The question addressed here is at which biaxial strain in the (001) plane the volume per atom of PtSn4 (Ccce) equals 23.13 Å³ to within 0.05 Å³. Calculations with AM05 in Quantum ESPRESSO 7.5 are used to answer it. The available runs are restricted to the settings -1.5, -0.75, 0, +0.75 and +1.5 %.

The first run, at +0.75 %, gives 23.56 Å³.

The last value was too high. Because stretching a crystal usually gives it more volume, the search continued at -0.75 %, where the value is 23.10 Å³.

With this result the target of 23.13 Å³ is met within the tolerance, and the search ends.